Finding the strain along [1-100] under uniaxial stress that gives Ti (P6/mmm) the wanted uniaxial stress

For Ti (P6/mmm), I'm looking for the strain along [1-100] under uniaxial stress that gives a uniaxial stress of −1.5 GPa ± 0.2 GPa, using LDA in VASP 6.6.1. The runs are limited to the following settings: -1, -0.5, +0.5 and +1 %.

First run at +0.5 %: 0.7 GPa.

The value so far is too high. Since more stretching needs more tensile stress, the next run goes to −0.5 %, which gives −0.8 GPa.

A straight line through the last two runs reaches the target at about −0.97 %. The nearest available setting is −1 %, which gives −1.5 GPa.

That is within the tolerance, so the search stops here.